**Which biaxial strain in the (0001) plane gives ScZnInO4 (R3m) the mean nearest-neighbour distance we want?**

I want the mean nearest-neighbour distance of ScZnInO4 (R3m) to come to 2.0136 Å, within 0.0010 Å, and I search for the biaxial strain in the (0001) plane that achieves this with PBEsol calculations in VASP. Keep in mind that the calculations cover just -2, -1, 0, +1 and +2 %. Values in between were not computed.

Starting at 0 %, I obtain 2.0293 Å. The current result is too high. I use the fact that stretching a crystal usually moves its atoms apart to choose the side, and run -2 %. The result is 2.0143 Å. This is within the tolerance of the target, so I stop here after two runs.